Screening crystals of space group I422 by volume per atom

Using PBE in GPAW 26.7.0, we calculate the volume per atom of 11 crystals of space group I422 one after another until one reaches 19.691 Å³ within 0.400 Å³. The table below lists the mean atomic mass of each candidate, which is known beforehand.

```
candidate  mean atomic mass (u)
Al4CuRu                   45.42
Al4CuPt                   61.09
AgAuPb4                  188.94
In4NiCu                   96.92
ZnAl4Pd                   46.62
HgRhPb4                  188.72
In4CuAu                  119.97
In4CuPd                  104.87
AuRhPb4                  188.11
AuPdPb4                  188.70
Sb2Se8I                   91.11
```

Among crystals of space group I422, a higher mean atomic mass mostly goes with a larger volume per atom in earlier results. We use this trend to choose the next candidate.

We start with Al4CuRu, whose volume per atom comes out at 15.510 Å³.

The value falls short of the target, and we choose In4NiCu, whose mean atomic mass is higher at 96.92 u. It gives 19.507 Å³.

This crystal meets the requirement, and no further candidates need checking.